We looked for the biaxial strain in the (0001) plane that brings the density of NbWTe2Se2 (P3m1) to 8.86 g/cm³ (tolerance 0.02 g/cm³), calculating with PBE+D3(BJ) in VASP 6.6.1. Only -3, -2, -1 and 0 % can be used as settings for the runs.

The first run, at 0 %, gives 8.46 g/cm³. Stretching a crystal usually lowers its density, as is well established. With the value too low, the search moves to -2 % and obtains 8.72 g/cm³. The last two points, joined by a straight line, meet the target at about -3.1 %. We used -3 %, the nearest setting, which gives 8.85 g/cm³. This is close enough to 8.86 g/cm³, and the search ends after three runs.